This section seeks, among 11 crystals that contain phosphorus, a crystal whose effective hole mass equals 0.232 mₑ to within 0.010 mₑ, with each candidate calculated in turn using r2SCAN as implemented in the unnamed plane-wave code.

For each of the candidates, the minimum direct gap is known from previous calculations, as summarised in the table that follows.

| candidate | minimum direct gap (eV) |
|---|---|
| Al3GaInP5 (R3m) | 1.7 |
| ZrTiCo2P2 (P-4m2) | 1.6 |
| Ga2In4As3P3 (Cm) | 0.6 |
| CdSiP2 (I-42d) | 1.6 |
| Al7As6P (R3) | 2.4 |
| GaIn4AsP4 (R3m) | 0.5 |
| SrCaZn4P4 (C2/m) | 1.3 |
| Al2In2SbP3 (Amm2) | 1.0 |
| Al2In3P5 (I-4m2) | 1.7 |
| Ga3CuP2S2 (P-4m2) | 1.1 |
| AlGa2InP4 (Amm2) | 1.7 |

Previous results for crystals that contain phosphorus suggest a common trend: where the minimum direct gap is larger, the effective hole mass is mostly larger as well, and the search draws on this.

The first candidate is Al7As6P, and its effective hole mass is calculated to be 0.282 mₑ.

Since this is too high, a crystal with a smaller minimum direct gap is taken next: Al3GaInP5, with a minimum direct gap of 1.7 eV, which gives 0.360 mₑ.

This result for Al3GaInP5 departs from the expected trend and moves away from the target, a sign that other factors besides the minimum direct gap play a part. The search is therefore continued. With the value too high, the next choice is SrCaZn4P4, which has a smaller minimum direct gap of 1.3 eV and gives 0.239 mₑ.

This is accordingly the crystal that the search set out to find.